## Screening of crystals that contain lead for volume per atom

The search seeks, among 13 crystals that contain lead, one with a volume per atom of 28.78 Å³ to within 0.90 Å³, calculating each candidate in turn with PET-MAD-S 1.6 in UPET 0.3.1. The candidates, with their known mean atomic mass:

| candidate | mean atomic mass (u) |
|---|---|
| Pb3SeS2 (Immm) | 127.45 |
| Co2PdPbO4 (P2/m) | 61.94 |
| CdPb5Te6 (C2/m) | 159.50 |
| MgPb3Te2Se2 (R3m) | 132.38 |
| Pb4TeSe3 (C2/m) | 149.16 |
| Na8InHg3Pb4 (P-6m2) | 108.08 |
| AlPb3 (Cu3Au type) | 162.15 |
| VAlPb2O6 (Amm2) | 58.83 |
| Hg2PbSeS2 (P3m1) | 125.25 |
| SnPb3Te2Se2 (I4/mmm) | 144.18 |
| SrTl2PbI6 (C2/m) | 146.50 |
| Au4Pb2SbAs2P (Cm) | 150.49 |
| Si2Ge2SnPb (Cm) | 87.89 |

Among crystals that contain lead, a higher mean atomic mass has mostly gone with a larger volume per atom in earlier results. The choice of candidates follows this rule.

1. The first candidate, Pb4TeSe3, gives a volume per atom of 30.98 Å³.
2. Too high, so the search turns to a lower mean atomic mass, choosing SnPb3Te2Se2 (144.18 u), which gives 31.96 Å³.
3. Contrary to the rule of thumb, SnPb3Te2Se2 departs further from the target, showing that mean atomic mass does not decide alone. To lower the result, MgPb3Te2Se2, with a lower mean atomic mass of 132.38 u, is calculated next: 30.03 Å³.
4. From the last two results, a linear estimate gives a mean atomic mass of about 124.74 u. The closest candidate left is Hg2PbSeS2 (125.25 u), which gives 30.30 Å³.
5. With Hg2PbSeS2 the result moved away from the target, so mean atomic mass is an imperfect guide. To lower the result, Na8InHg3Pb4, with a lower mean atomic mass of 108.08 u, is calculated next: 29.16 Å³.

This crystal is therefore the one sought, and the search ends.